Finding the biaxial strain in the (110) plane that gives BeTe (zinc blende) a chosen lattice thermal conductivity at 300 K

This section describes a search for the biaxial strain in the (110) plane that brings the lattice thermal conductivity at 300 K of BeTe (zinc blende) to 65.16 W/(m K), within a tolerance of 1.00 W/(m K). All runs used PET-MAD-S 1.6 in UPET. Runs could be performed only at 0, +1.2, +2.4 and +3.6 %.

At 0 %, the first calculation yields 73.18 W/(m K). Because the first run was made at an extreme setting and its value came out too high, the search can move in one direction only. With +2.4 %, the result is 53.87 W/(m K). Fitting a straight line to the last two points gives an estimate of about +1.0 %. The next run is at the nearest available setting, +1.2 %, and gives 64.94 W/(m K). This value is close enough to the target of 65.16 W/(m K), and no further runs are needed.